**A scan over the strain along [001] under uniaxial stress to reach a wanted minimum direct gap for BaS (rock salt)**

Our aim is a minimum direct gap of 3.481 eV for BaS (rock salt), within 0.006 eV. The setting to vary is the strain along [001] under uniaxial stress, and each run is a G0W0@PBE calculation in VASP 6.6.1. All calculations start from structures relaxed earlier with PBEsol. Runs can be done at -2, -1, 0, +1 and +2 %, but not at any setting in between or beyond.

We start at 0 % and get 3.530 eV. Since the result is too high and the direction is not yet known, we make a second run at +2 %. The result is 3.533 eV. Going this way did not help, so we try the other side at -2 % and get 3.422 eV. With the target somewhere between the results at -2 % and 0 %, the next choice is -1 %. That gives 3.479 eV. That meets the target of 3.481 eV. The search is complete after four runs.